Which of the crystals of space group Pnma meets the longitudinal speed of sound requirement

We calculate the longitudinal speed of sound of 10 crystals of space group Pnma one by one with PET-OMAD-S in UPET until one lands within 0.2 km/s of 2.0 km/s.

Earlier calculations give the mean nearest-neighbour distance of each candidate, as listed below.

```
candidate  mean nearest-neighbour distance (Å)
NaCaI3                                  3.0647
LiAgS                                   2.3991
K2S3                                    2.5068
TiNiSi                                  2.3767
PdSi                                    2.4355
TiCoSi                                  2.3679
TlAgTe                                  2.9401
HfPdSi                                  2.5490
PtSi                                    2.4169
LuPtSi                                  2.6086
```

Within crystals of space group Pnma, a larger mean nearest-neighbour distance mostly means a lower longitudinal speed of sound, as earlier results show. This trend steers the selection.

Starting with PtSi, we obtain 4.7 km/s. To bring the value down, we pick a crystal with a larger mean nearest-neighbour distance, LuPtSi at 2.6086 Å. It gives 4.1 km/s. Above target. Next comes TlAgTe, with a larger mean nearest-neighbour distance (2.9401 Å), and the result is 2.5 km/s. The straight line through the two latest results hits the target near a mean nearest-neighbour distance of 3.0437 Å. NaCaI3, at 3.0647 Å, is the nearest remaining choice and returns 1.9 km/s. This crystal meets the target of 2.0 km/s, so the search ends after four runs.